# Selecting one of the crystals that contain oxygen by elastic constant C44

Using VASP with PBEsol, the elastic constant C44 is calculated for candidates from 12 crystals that contain oxygen, one at a time, until one reaches 155.38 GPa within 3.00 GPa. Earlier calculations give the following values of formation energy for the candidates.

| candidate | formation energy (eV/atom) |
|---|---|
| YAsO4 (I4_1/a) | -2.4788 |
| ScInCu2O4 (P-3m1) | -1.8096 |
| CaPbO3 (R-3) | -1.8797 |
| Sr2TiPbO6 (Fm-3m) | -2.4832 |
| Li3VO4 (I-42m) | -2.4166 |
| AlGaIn2O6 (R-3) | -2.0279 |
| CaHf2PbO6 (P4/mmm) | -2.9905 |
| CdBi2O6 (P-31m) | -0.9199 |
| LuNbSi2O8 (I-4m2) | -3.0617 |
| K2TaSbO6 (Fm-3m) | -2.2223 |
| Ba3GeO4 (Pm-3m) | -2.0109 |
| LaLuAl2O6 (Fm-3m) | -3.3187 |

The choice is guided by earlier results for crystals that contain oxygen, in which a higher formation energy usually accompanies a lower elastic constant C44.

Starting with Sr2TiPbO6 gives an elastic constant C44 of 60.17 GPa. The value falls short of the target, so the next candidate should have a lower formation energy. LuNbSi2O8, at -3.0617 eV/atom, gives 99.63 GPa. With the value below the target, a candidate with a lower formation energy is needed, and LaLuAl2O6 (-3.3187 eV/atom) gives 154.82 GPa. This crystal is therefore the one being looked for.